Using PBE in VASP, we determine the pressure at which MgCdSn2O6 (R3) attains a volume per atom of 11.9 Å³, to within 0.1 Å³. We compute this quantity only at 0, 4, 8 and 16 GPa.

A first calculation at 0 GPa gives 12.6 Å³.

The value so far is too high. Since pressure lowers the volume per atom, the next run uses 4 GPa, which gives 12.2 Å³.

A straight line through the last two runs reaches the target at about 7.0 GPa. The nearest available setting, 8 GPa, gives 11.9 Å³.

This result lies within the tolerance, and the search ends.

The table below lists all runs described above in the order in which we performed them.

| pressure (GPa) | volume per atom (Å³) |
|---|---|
| 0 | 12.6 |
| 4 | 12.2 |
| 8 | 11.9 |